Out of 11 crystals of three elements, I wanted one whose maximum atomic spin moment came to 6.60 μB within 0.20 μB. I ran PBE+U calculations in VASP 6.6.1, one candidate after another.

Values of volume per atom for all candidates were available from earlier calculations, as follows:

```
candidate	volume per atom (Å³)
EuAl3Ni2 (Cmcm)	17.2
Eu3Al4Ni4 (I-43m)	19.4
CoSb2O4 (P4_2/mbc)	16.0
Gd3Ga2Pt6 (Im-3m)	20.0
FeCuF3 (P2_1/c)	13.1
Cs3Fe2F7 (I4/mmm)	18.7
NaMn5F12 (Cmmm)	13.6
Li5NiF8 (C2/m)	10.2
Mn2Ag14O9 (P3)	16.4
Gd2Fe17C (C2/m)	13.2
Li6V2O7 (C2/m)	9.1
```

For crystals of three elements, a larger volume per atom had mostly gone with a larger maximum atomic spin moment in earlier results. I chose candidates with that in mind.

1. I started with Li6V2O7, which gave 0.98 μB.
2. Since the value was too low, I went for Cs3Fe2F7, with a larger volume per atom of 18.7 Å³. It came out at 3.77 μB.
3. The result fell short, so the next pick was Gd3Ga2Pt6, which has a larger volume per atom (20.0 Å³). That gave 6.95 μB.
4. Joining the last two results with a straight line gave about 19.9 Å³ for the volume per atom needed. I picked Eu3Al4Ni4 (19.4 Å³), the nearest one left, and got 6.73 μB.

Since that was close enough to 6.60 μB, this crystal was the one sought.